Looking for the number of layers that gives MoSeS (R3m) a band gap of 0.92 eV (within 0.09 eV). Using r2SCAN in GPAW 26.7.0. Structures were relaxed beforehand with a different method, PBE+D3(BJ). Settings are limited to 1, 2, 3 and 4 layers. Other values cannot be run.

Initial setting 4 layers. Got 0.00 eV.

Too low at the first run, which sat at the edge of the settings. So we can only go one way. The next run uses 2 layers. Result: 0.94 eV.

The result is within the tolerance. The search is finished after two runs.